## Adjusting the electron affinity of HfO2 (P4_2/nmc) by varying the thickness of a film with (100) faces

The question here is which thickness of a film with (100) faces gives HfO2 (P4_2/nmc) an electron affinity of 2.12 eV, to within 0.01 eV. Calculations with PBE+rVV10L, run in VASP, are used to answer it. Lattice and atomic positions were taken from an earlier relaxation carried out with LDA. Calculations are available only at the following settings: 3.5, 5.3, 7.1 and 8.8 Å.

Run 1 is made at 5.3 Å. It gives 2.08 eV. The result falls short of the target. With only one run the direction is unclear, so 8.8 Å is tried as a second point and gives 1.86 eV. The value moved away from the target. We therefore go to the other side, to 3.5 Å, and obtain 2.12 eV. The result lies close enough to the target of 2.12 eV, and the search stops after three runs.